The question is which of 12 films that contain oxygen has an ionisation energy of 4.5 eV, within 0.1 eV. The ionisation energy is calculated for one candidate at a time with PBEsol in GPAW 26.7.0 with local orbitals. The band gap values below come from earlier calculations, one for each candidate.

| candidate | crystal structure | film | band gap (eV) |
|---|---|---|---|
| ScAlO3(11-20) | R3c | 10.1 Å | 3.816 |
| ZnO(10-10) | wurtzite | 11.2 Å | 0.882 |
| Zn2GeSn2O8(100) | C2/m | 15.6 Å | 1.762 |
| InCu3O2(0001) | R-3m | 13.0 Å | 0.324 |
| AlInCu2O4(010) | C2/m | 6.1 Å | 0.473 |
| SiGeO4(010) | Pc | 7.1 Å | 3.286 |
| ZrO2(001) | P4_2/mnm | 8.1 Å | 2.785 |
| TiSiN2O(010) | Cc | 11.6 Å | 1.809 |
| NbNO(010) | P2_1/c | 7.5 Å | 0.924 |
| ZrHfO4(100) | I-4m2 | 8.0 Å | 3.730 |
| ScInO3(100) | C2/m | 23.0 Å | 2.026 |
| Nb2O5(010) | Pmmn | 6.4 Å | 1.558 |

In films that contain oxygen, the band gap and ionisation energy have tended to move together in earlier results: a larger band gap mostly means a higher ionisation energy. That guides the search.

For the first calculation I took NbNO(010). The result is 3.3 eV. This is too low. Going to a larger band gap leads to ScInO3(100), at 2.026 eV, which gives 6.2 eV. Fitting a straight line to the last two results suggests a band gap of about 1.380 eV. Among the remaining candidates, Nb2O5(010) (1.558 eV) is nearest, and it gives 5.8 eV. To sum up the three runs: the results and the search rule point to a band gap somewhere between 0.924 eV and 1.558 eV for the crystal we want. Looking through the candidates not yet tried, none has a band gap in that interval. The best result so far remains 3.3 eV, for NbNO(010).